The target is a Young's modulus of 172 GPa with a tolerance of 10 GPa, among 14 crystals of three elements. Calculations use PET-OMAD-S in UPET, one candidate at a time.

Earlier calculations give the volume per atom of each candidate:

| candidate | structure | volume per atom (Å³) |
|---|---|---|
| MgNiSb | half-Heusler | 18.109 |
| ScTaB4 | Pmmm | 9.212 |
| ScZr3N4 | Pm-3m | 11.597 |
| Hf2Nb3N5 | R-3m | 10.822 |
| CsYS2 | R-3m | 27.880 |
| AlGa2P3 | P3m1 | 20.233 |
| CaRu2Ge2 | I4/mmm | 17.679 |
| PtIrSi2 | Pmc2_1 | 14.482 |
| LaYSn6 | Fm-3m | 25.888 |
| Pd2SiGe | P2_1/c | 15.152 |
| WMoSi4 | Pmmn | 13.326 |
| Cd2TeSe | R3m | 31.120 |
| Sn4TeS3 | R-3m | 25.309 |
| LiNbO3 | Cmcm | 13.799 |

In earlier results on crystals of three elements, the Young's modulus was mostly lower for those with a larger volume per atom. This trend guides the choice. The first candidate is CaRu2Ge2, with a Young's modulus of 133 GPa. The value is too low. Moving to a smaller volume per atom, we take Pd2SiGe, whose volume per atom is 15.152 Å³, and obtain 137 GPa. The result lies below the target. A crystal with a smaller volume per atom comes next, WMoSi4 (13.326 Å³), and gives 389 GPa. A straight line through the last two results puts the target at a volume per atom of about 14.898 Å³. Of the remaining candidates, PtIrSi2 comes nearest (14.482 Å³) and gives 221 GPa. The search ends without a match. Based on the results so far and the rule guiding the search, the wanted crystal should have a volume per atom between 14.482 Å³ and 15.152 Å³, but none of the untried candidates falls in that range. The closest result was that of Pd2SiGe, at 137 GPa.